Using PBEsol in GPAW 26.7.0, we calculate the longitudinal speed of sound of 9 crystals that contain barium one at a time until one reaches 4.24 km/s, within 0.10 km/s. Each candidate has already had its volume per atom calculated, and these earlier results are summarised below.

\begin{tabular}{lr}
\hline
candidate & volume per atom (Å³) \\
\hline
BaSrTi2O6 (Fm-3m) & 12.3 \\
BaTiF6 (R-3m) & 14.2 \\
BaScGeH (P-6m2) & 22.0 \\
BaB6 (Pm-3m) & 11.0 \\
BaAgBi (P6\_3/mmc) & 32.1 \\
BaSiF6 (R-3m) & 13.1 \\
BaGeO3 (cubic perovskite) & 12.1 \\
Ba2BiPO6 (Fm-3m) & 13.5 \\
Ba2ZnTeO6 (Fm-3m) & 13.4 \\
\hline
\end{tabular}

Among crystals that contain barium, a larger volume per atom has mostly gone together with a lower longitudinal speed of sound in earlier results. This trend, which we apply only within crystals that contain barium, guides our choice. For the first candidate, BaGeO3, the calculation gives 6.77 km/s. The value is too high. A larger volume per atom should help, so we take BaScGeH, whose volume per atom is 22.0 Å³, and obtain 4.26 km/s. This is the crystal we were looking for, so the search ends here after two runs.